The aim is a lattice parameter a of 4.160 Å for GaIn4As5 (R3m), within 0.004 Å. The pressure required is searched for with PBEsol in VASP. No settings other than 0, 1, 2 and 4 GPa were considered in the runs.

Starting at 0 GPa, a value of 4.249 Å is obtained. So far the value is too high. 2 GPa is tried next, since pressure usually shortens the lattice parameters. It gives 4.203 Å. The target is estimated at about 3.9 GPa by a straight line through the last two points. A run at 4 GPa, the nearest available setting, gives 4.162 Å. This result lies within the tolerance, so no further runs are made.